For RbPbI2Br (P4/mmm), the pressure is sought at which the band gap comes to 0.89 eV within 0.02 eV. The runs use LDA in FLEUR MaX-R8.1. The geometries used here had been relaxed with PBE. Calculations are available only at the following settings: 0, 1, 2 and 3 GPa.

The run at 0 GPa comes first and gives 1.37 eV. A value that is too high at an extreme setting leaves one direction open. The search moves to 1 GPa, which gives 1.20 eV. A straight line through the two latest runs gives about 2.8 GPa. Rounded to the nearest setting, 3 GPa, the run yields 0.89 eV. This meets the target of 0.89 eV: 3 GPa gives 0.89 eV, after three runs.